**Selecting from crystals of space group R3m that contain oxygen by target Young's modulus**

One candidate at a time, the Young's modulus of 12 crystals of space group R3m that contain oxygen is calculated with PBEsol in Quantum ESPRESSO until one comes to 181.5 GPa within 7.0 GPa. The volume per atom of each candidate, from earlier calculations, is listed below.

```
candidate  volume per atom (Å³)
BaCO3                      14.7
ScZnInO4                   12.5
MgAlInO4                   11.2
KBrO3                      16.7
TlNO3                      16.9
MgCdO2                     13.9
Sc2ZnO4                    12.1
MgSc2O4                    12.0
Sc2CdO4                    13.1
MgScGaO4                   11.2
InNO3                      16.2
CsClO3                     19.4
```

Earlier results suggest that, within crystals of space group R3m that contain oxygen, the Young's modulus is mostly lower where the volume per atom is larger. This informs the next choice.

Starting with MgCdO2, the calculated Young's modulus is 78.3 GPa.

The last result is too low, so a crystal with a smaller volume per atom comes next: MgScGaO4, at 11.2 Å³. It gives 179.1 GPa.

This crystal is the one sought, and the search ends.